**Formation energy across crystals that contain zinc: a search for a target value**

The target is a formation energy of −0.37 eV/atom, with a tolerance of 0.08 eV/atom. We compute candidates from 12 crystals that contain zinc one after the other, using LDA in SIESTA 5.4.2. The candidates and their known mean atomic mass are:

```
candidate      structure  mean atomic mass (u)
ZnPb2TeSe2          Immm                 127.6
MgZn3O4             Amm2                  35.6
Zn5Hg2TeS6           R3m                  74.9
ZnRh           CsCl type                  84.1
Zn4SiGeO8            I-4                  35.0
CsZn4AsP2         P4/mmm                  66.4
ZnAgF3              Pnma                  46.0
ZnSiSbAs      I2_12_12_1                  72.5
ZnS             wurtzite                  48.7
Zn2HgS3              R3m                  71.3
VMnZn6            P4/mmm                  62.3
Li2ZnGeSe2S2        Fmm2                  46.7
```

For crystals that contain zinc, earlier results link a higher mean atomic mass with a higher formation energy in most cases. The next choice relies on this.

We begin with MgZn3O4 and find −2.04 eV/atom. Since the result is too low, we go to a higher mean atomic mass: ZnRh, at 84.1 u, gives −0.40 eV/atom. For ZnRh the value is −0.40 eV/atom, close enough to −0.37 eV/atom. The search takes two runs.